The volume per atom of LaLuMgO4 (Aem2) should come to 12.31 Å³, within 0.03 Å³. Calculations in VASP with PBEsol show at which pressure this happens. Runs are possible only at 0, 2, 4 and 6 GPa.

At 0 GPa, the first result is 12.68 Å³. The current result is too high. It is known that pressure lowers the volume per atom. This points to 4 GPa, which gives 12.32 Å³. That is within the tolerance. The search ends after two runs.